**Finding the biaxial strain in the (001) plane that gives MnInPd2 (Heusler) a chosen Fermi velocity**

The aim is to find the biaxial strain in the (001) plane that brings the Fermi velocity of MnInPd2 (Heusler) to 5.65 ×10⁵ m/s, to within 0.05 ×10⁵ m/s. Calculations use LDA (VWN) in FLEUR. The structures had been relaxed beforehand with PBEsol. Any run has to use one of 0, +1, +2 and +3 %.

We start at 0 % and obtain 6.75 ×10⁵ m/s. Starting from an extreme setting left just one direction open once the first value proved too high. Next in line is +1 %, which yields 6.53 ×10⁵ m/s. The step went the right way but not far enough, so we go on to +2 %. It gives 6.10 ×10⁵ m/s. Drawing a straight line through the last two points puts the target near +3.0 %. We run the closest available setting, +3 %, and get 5.67 ×10⁵ m/s. That is close enough to the target of 5.65 ×10⁵ m/s, and the search stops here.